Task: find the share of Se replaced by I that gives BeSe (zinc blende) a maximum gap near the Fermi level of 3.161 eV, within 0.070 eV. The answer comes from mBJ calculations done in VASP 6.6.1. Before these calculations, the structures had been relaxed with r2SCAN. The search is limited to the settings 0, 3.7, 6.25 and 12.5 %, since runs are possible there and nowhere else.

The first setting is 0 %, and it gives 3.621 eV. An end setting was tried first, and the value it gave lies above the target. The remaining candidates are therefore all on one side. 3.7 % is next and yields 3.549 eV. The direction was right, but the step was too short. Going further to 6.25 % gives 3.145 eV. This result is close enough to the target, so no further run is needed. If one interpolates between the runs, exactly 3.161 eV falls at about 6.15 %.

The following table gives each run in sequence, from first to last.

\begin{tabular}{lr}
\hline
share replaced (\%) & max. gap near the Fermi level (eV) \\
\hline
0 & 3.621 \\
3.7 & 3.549 \\
6.25 & 3.145 \\
\hline
\end{tabular}